My question here is which of 16 crystals that contain cadmium reaches a mean nearest-neighbour distance of 2.378 Å, with a tolerance of 0.030 Å. I answered it by calculating candidates one after another with PET-MAD-S 1.6 in UPET. The candidates and their known mean atomic masses are as follows.

\begin{tabular}{lr}
\hline
candidate & mean atomic mass (u) \\
\hline
Cd2TeS (Pmmn) & 96.12 \\
CdSnTe2 (R-3m) & 121.58 \\
Zn3CdF8 (Pm-3m) & 38.38 \\
ZnCdHgSe3 (P3m1) & 102.55 \\
Mg2Cd4Te5Se (Pmm2) & 101.27 \\
InCd3 (Immm) & 113.01 \\
Cd3SeS2 (C2/m) & 80.05 \\
Zn4CdS5 (I-4m2) & 53.42 \\
Sc4CdPb (P-6m2) & 83.24 \\
Cd5Te4S (R3m) & 110.45 \\
CdP2 (Pna2\_1) & 58.12 \\
Mg2Zn3Cd2HgTe8 (Cm) & 105.69 \\
CdGeP2 (I-42d) & 61.75 \\
Be2CdHgS4 (P3m1) & 57.41 \\
Lu6CdAu (Pm-3) & 169.90 \\
CdPbAs2 (I-42d) & 117.36 \\
\hline
\end{tabular}

To choose among the candidates, I rely on a trend seen in earlier results for crystals that contain cadmium: where the mean atomic mass is higher, the mean nearest-neighbour distance is mostly larger as well.

1. For ZnCdHgSe3, the first candidate, I obtain 2.560 Å.
2. As the value is too high, I went on to Cd3SeS2, whose mean atomic mass of 80.05 u is lower. The calculation gives 2.713 Å.
3. With Cd3SeS2 the value went the wrong way, against the expected tendency. Clearly the mean atomic mass does not settle the matter alone, and the search goes on. Since the value exceeds the target, the next candidate should have a lower mean atomic mass. I chose Zn3CdF8 (38.38 u) and obtained 2.192 Å.
4. The straight line through the previous two points meets the target at a mean atomic mass near 53.26 u. I chose Zn4CdS5, at 53.42 u, as the nearest remaining candidate and found 2.359 Å.

The search is over: this is the crystal that meets the target of 2.378 Å.